## A crystal of specified minimum direct gap from crystals of four elements

Which of 13 crystals of four elements has a minimum direct gap of 0.99 eV, within 0.09 eV? The minimum direct gap is calculated with PW91 in SIESTA 5.4.2, one candidate at a time. The table lists the formation energy of each candidate, as obtained in earlier calculations.

```
candidate   structure  formation energy (eV/atom)
Sr2ZrTiO6      P4/mmm                      -3.343
AlIn2BN4          I-4                      -0.624
BaCaTi2O6        P4mm                      -3.359
Sr2ZrSnO6      P4/mmm                      -2.803
SrZr2PbO6      P4/mmm                      -3.003
LiScHf2O6        Pmm2                      -3.203
Li2Al3AgO6       C2/m                      -2.436
KHfPBr2         P-6m2                      -1.333
LiCr4SbO8       I-4m2                      -2.001
Li2Al3AuO6       C2/m                      -2.392
MgZn4SeS4         R3m                      -0.930
Ba2SrHf3O9     P4/mmm                      -3.530
BaSrTi2O6        P4mm                      -3.403
```

The choice is guided by earlier results for crystals of four elements: where the formation energy is higher, the minimum direct gap is mostly smaller. Starting with Sr2ZrTiO6 gives 2.15 eV. Too high. Next is LiCr4SbO8, whose formation energy is higher at -2.001 eV/atom, giving 1.33 eV. By a straight line through the last two results, the target lies at a formation energy of about -1.445 eV/atom. KHfPBr2 (-1.333 eV/atom) is nearest and yields 0.97 eV. This crystal meets the target 0.99 eV within the tolerance and ends the search after three runs.